# Finding the biaxial strain in the (001) plane at which GaIn2AsP2 (Imm2) reaches a target volume per atom

At which biaxial strain in the (001) plane the volume per atom of GaIn2AsP2 (Imm2) comes to 25.35 Å³, within 0.03 Å³, is settled here by calculations with PBE in ABINIT. Only the settings -0.75, 0, +0.75 and +1.5 % were available for the runs.

The first run, at +1.5 %, gives 25.95 Å³. It is known that stretching a crystal usually gives it more volume. With the present value too high, the next run therefore uses +0.75 %, which yields 25.76 Å³. Linear estimation from the last two runs gives about −0.87 %. Of the available settings, −0.75 % lies nearest, and it yields 25.37 Å³. Here the tolerance is met, and the search stops after three runs in total.

The table below lists all runs described above, in the order in which they were carried out.

```
strain (%),volume per atom (Å³)
1.5,25.95
0.75,25.76
-0.75,25.37
```